Looking for a bulk modulus of 175 GPa within 6 GPa among 10 crystals that contain tantalum, calculating one candidate at a time with PET-OMat-S in UPET. Earlier calculations give the mean nearest-neighbour distance for all candidates, collected in this table.

| candidate | structure | mean nearest-neighbour distance (Å) |
|---|---|---|
| Ta4V6SiPb | P-3m1 | 2.6177 |
| TaAg5 | C2/m | 2.8524 |
| HfTiTa2O8 | Cmm2 | 2.0198 |
| Ta3VN2 | P3m1 | 2.1332 |
| TiTaN2 | P-6 | 2.0618 |
| TaVC2 | P3m1 | 2.0219 |
| TaNbGe2BiSb | Imm2 | 2.7989 |
| Ta4Nb2CN2 | C2 | 2.1687 |
| Zr2TaWN2 | P4mm | 2.2446 |
| Ta3VWC5 | R3m | 2.1853 |

In earlier results for crystals that contain tantalum, those with a larger mean nearest-neighbour distance mostly showed a lower bulk modulus. So we lean on the mean nearest-neighbour distance when choosing.

We started with Ta3VWC5. Its bulk modulus comes out at 319 GPa. Since the value exceeds the target, the next candidate is TaAg5, whose mean nearest-neighbour distance is larger at 2.8524 Å. Its result is 108 GPa. Linear estimate: a mean nearest-neighbour distance of about 2.6406 Å. The nearest remaining candidate is Ta4V6SiPb at 2.6177 Å, which gives 178 GPa. That matches 175 GPa within the tolerance, so this is our crystal.